# Search over biaxial strain in the (0001) plane for a target effective electron mass of MoSeS (R3m)

Calculations with GLLB-SC in GPAW were used to find at which biaxial strain in the (0001) plane the effective electron mass of MoSeS (R3m) came to 0.66 mₑ, within 0.01 mₑ. The crystal structures had been relaxed with PBE+D3(BJ) before these calculations. Only -2, -1, 0, +1 and +2 % were available as settings for the runs.

A first run was made at −1 %, giving 0.54 mₑ. The value was below the target. With only one run the direction was unknown, so a second run followed at +1 %, giving 0.62 mₑ. From the last two runs, a linear estimate placed the target near +2.0 %. The closest setting that could be used was +2 %, where the value was 0.66 mₑ. That value was close enough to 0.66 mₑ, and the search stopped there, having taken three runs.